We search 17 crystals of space group I-4m2 for a Debye temperature of 228 K, within 10 K, calculating one candidate after another with PET-OMat-S as implemented in UPET 0.3.1. We already know the mean atomic mass of each candidate, collected in the table below.

| candidate | mean atomic mass (u) |
|---|---|
| Ge2SnPb2C | 115 |
| Ga2InSb3 | 103 |
| CsRb2Ga9 | 78 |
| CaCoNiSn2 | 79 |
| TaSi2C3 | 46 |
| CaCoNiSi2 | 43 |
| ZrFePdSi2 | 62 |
| Al3As2N | 41 |
| Cd5TeSe2S2 | 91 |
| Zn5TeS4 | 58 |
| Al2GaSbAs2 | 66 |
| Al2In3P5 | 55 |
| CoNiB2 | 35 |
| ZrPdRuSi2 | 71 |
| CaCoNiGe2 | 61 |
| Ga2InSbP2 | 73 |
| KLiMnS2 | 33 |

Earlier work on crystals of space group I-4m2 suggests a helpful rule for them: where the mean atomic mass is higher, the Debye temperature is mostly lower. This guides the choice. We begin with Al2GaSbAs2, whose Debye temperature comes out as 315 K. With the result above the target, we try CsRb2Ga9, whose mean atomic mass of 78 u is higher. Its result is 225 K. This is the crystal we were looking for, so the search stops here.